Among 12 crystals that contain nitrogen, I looked for one with a minimum direct gap of 2.50 eV, within 0.07 eV. I calculated the minimum direct gap with r2SCAN in the unnamed code, one candidate at a time.

The table below lists the mean nearest-neighbour distance of each candidate, taken from earlier calculations.

```json
[
  {"candidate": "AlGa2In3N6", "structure": "P31m", "mean nearest-neighbour distance (Å)": 1.97},
  {"candidate": "Sc2AlN3", "structure": "C2/c", "mean nearest-neighbour distance (Å)": 2.13},
  {"candidate": "YGa3N4", "structure": "Cm", "mean nearest-neighbour distance (Å)": 1.98},
  {"candidate": "HC2N3", "structure": "Cmc2_1", "mean nearest-neighbour distance (Å)": 1.31},
  {"candidate": "YSc4N5", "structure": "R-3m", "mean nearest-neighbour distance (Å)": 2.28},
  {"candidate": "Sc2AlN3", "structure": "R3", "mean nearest-neighbour distance (Å)": 1.99},
  {"candidate": "GaIn5N6", "structure": "P31m", "mean nearest-neighbour distance (Å)": 2.07},
  {"candidate": "YGa2N3", "structure": "P2_1/m", "mean nearest-neighbour distance (Å)": 1.98},
  {"candidate": "Sc4InN5", "structure": "R-3m", "mean nearest-neighbour distance (Å)": 2.26},
  {"candidate": "CdSiN2", "structure": "Pna2_1", "mean nearest-neighbour distance (Å)": 1.87},
  {"candidate": "ScGa5N6", "structure": "P3m1", "mean nearest-neighbour distance (Å)": 1.96},
  {"candidate": "ThCN", "structure": "C2/m", "mean nearest-neighbour distance (Å)": 1.99}
]
```

Earlier results show that, among crystals that contain nitrogen, a larger mean nearest-neighbour distance mostly goes with a smaller minimum direct gap. This guided which candidate I tried next.

For the first candidate, Sc2AlN3 (C2/c), I obtained 2.00 eV. The result was below the target, so the next run was GaIn5N6, with its smaller mean nearest-neighbour distance of 2.07 Å. It gave 0.29 eV. The result for GaIn5N6 moved away from the target, against the rule of thumb, so the mean nearest-neighbour distance is not all that counts here. I carried on with the search regardless. To bring the value up, I turned to a crystal with a smaller mean nearest-neighbour distance. That was CdSiN2, at 1.87 Å, which gave 2.51 eV. With this result within the tolerance, the search is over after three runs, and this is the crystal I was after.